Screening crystals of space group Pnma by minimum direct gap

Among 11 crystals of space group Pnma, we look for one with a minimum direct gap of 6.496 eV, within 0.200 eV. The minimum direct gap is calculated for one candidate at a time with MS2 in VASP 6.6.1. The crystal structures used here had been relaxed beforehand with a different method, PBE. We already know the mean atomic mass of all candidates. The table lists it.

| candidate | mean atomic mass (u) |
|---|---|
| BaF2 | 58.44 |
| BeAl2O4 | 18.14 |
| La2TiO5 | 50.71 |
| CdSbS2Cl | 66.75 |
| BiSeCl | 107.80 |
| LiNbO3 | 29.57 |
| YScO3 | 36.37 |
| CaF2 | 26.02 |
| ScAlO3 | 23.99 |
| MgF2 | 20.77 |
| GeF2 | 36.88 |

For crystals of space group Pnma, earlier results suggest a useful rule: where the mean atomic mass is higher, the minimum direct gap is mostly smaller. This helps decide which candidate to try.

The first candidate is ScAlO3, whose minimum direct gap comes out at 5.243 eV. The last result lies below the target, which calls for a lower mean atomic mass. The candidate BeAl2O4, at 18.14 u, yields 6.586 eV. That result lies within the tolerance, which makes this crystal the one being sought. The search ends after two runs.